**Finding the pressure that gives MoTe2O9 (P-3m1) a target density**

Which pressure gives MoTe2O9 (P-3m1) a density of 5.21 g/cm³, within 0.01 g/cm³? We address this with PBEsol calculations in VASP. Calculations are available only at 0, 3, 6 and 9 GPa.

We begin with 3 GPa, which gives 5.14 g/cm³. The current result is too low. It is known that pressure raises the density. This points to 9 GPa, which yields 5.28 g/cm³. Fitting a straight line to the last two points gives roughly 6.0 GPa. The nearest setting we can use is 6 GPa. It returns 5.21 g/cm³. This agrees with the target within the tolerance, and the search ends.